Here the question is at what share of Ge replaced by Ti the mean nearest-neighbour distance of Ge2N2O (Cmc2_1) comes to 1.802 Å within 0.002 Å, and it is answered by PBEsol calculations run in VASP. Only the settings 0, 25, 50, 75 and 100 % were accessible in the calculations.

The search begins at 0 %, where the result is 1.790 Å.
At the outermost setting the value already fell short of the target, which leaves settings on one side only. Of these, 50 % is run next, with a result of 1.802 Å.
At 50 %, the value of 1.802 Å agrees with 1.802 Å within the tolerance.